A scan over the share of Ir replaced by Pt to reach a wanted volume per atom for NiIr4 (R-3m)

Using the unnamed code with PBEsol, we search for the share of Ir replaced by Pt at which NiIr4 (R-3m) has a volume per atom of 13.81 Å³, to within 0.04 Å³. Runs can be done at 0, 37.5, 50, 87.5 and 100 %, but not at any setting in between or beyond.

The search begins at 100 %, with a result of 14.26 Å³. The value from the first run, taken at one end of the settings, is too high. Settings on one side are all that is left to try. Next comes 87.5 %, giving 14.14 Å³. A straight line through the last two runs reaches the target at about 53 %. The nearest available setting is 50 %, which gives 13.81 Å³. This lies within the tolerance, and we stop here after three runs.